The target is an effective electron mass of 1.8 mₑ, within 0.1 mₑ. There are 10 crystals that contain niobium to choose from. Each is calculated in turn with PBE in SIESTA 5.4.2. Relaxation of the structures was done earlier, with PBEsol.

The table below shows the band gap for each candidate. The values come from earlier calculations.

```
candidate   structure  band gap (eV)
CsLiTaNbO6        R3m          2.727
LaNbPb2S5O       Pmm2          0.917
Na2TaNbO6          R3          2.556
Ba3Nb2PbO9      P-3m1          2.178
K2TaNbO6           Pm          1.851
NbZn2BiN4          Pm          0.843
Li2TaNbO6          C2          3.751
YNbO4            P2/c          3.337
Li4ScNbN4        P2/m          0.906
LaYTaNbO8          P2          3.478
```

Among crystals that contain niobium, a larger band gap mostly goes with a larger effective electron mass. This follows from earlier results and guides the search.

We start with Li4ScNbN4, which gives 0.6 mₑ. Too low. A crystal with a larger band gap is next. CsLiTaNbO6 has 2.727 eV and gives 1.0 mₑ. The value falls short of the target. Li2TaNbO6, whose band gap is larger at 3.751 eV, is calculated next. It gives 1.8 mₑ. This crystal is the one we looked for. The search ends here.